Which of these 12 crystals of space group R3 that contain oxygen reaches a band gap of 4.8 eV, within 0.2 eV? We find out by running LDA in SIESTA 5.4.2 on one candidate after another.

From earlier calculations we already know the mean nearest-neighbour distance of each candidate:

```
candidate  mean nearest-neighbour distance (Å)
ScGa2InO6                                 1.96
FeRuBi2O6                                 2.06
KLiTa2O6                                  2.01
ScIn3O6                                   2.09
Zn2SiSnO6                                 1.86
Li2TaNbO6                                 1.92
ZrHfCd2O6                                 2.07
KNaNb2O6                                  2.05
MgZnSi2O6                                 1.81
Mg2ZrHfO6                                 2.02
In3BiO6                                   2.15
NaNb2CuO6                                 1.96
```

The choice is guided by earlier results for crystals of space group R3 that contain oxygen, in which those with a larger mean nearest-neighbour distance mostly have a smaller band gap.

Our first calculation, for ZrHfCd2O6, gives 2.6 eV.

Below the target, so we choose Li2TaNbO6, whose mean nearest-neighbour distance of 1.92 Å is smaller, and obtain 3.4 eV.

Too low, so we move to a smaller mean nearest-neighbour distance and try MgZnSi2O6 (1.81 Å), which gives 5.0 eV.

This is the crystal we were looking for, found after three runs.